We want the biaxial strain in the (11-20) plane at which GaAlN2 (P3m1) has a volume per atom of 10.913 Å³, to within 0.010 Å³. The runs below use CHGNet 0.3.0 in the chgnet package. For this question, the choice is limited to -2.4, -1.6, -0.8 and 0 %, since those are the only settings at which runs are possible.

We start at −1.6 %. This gives 10.984 Å³. At this point the result is too high. It is known that stretching a crystal usually gives it more volume. Following that, the next run uses −2.4 %, and the value there is 10.906 Å³. That meets the target: at −2.4 % the value is 10.906 Å³. By interpolation between the runs, the value would hit 10.913 Å³ exactly at roughly −2.328 %.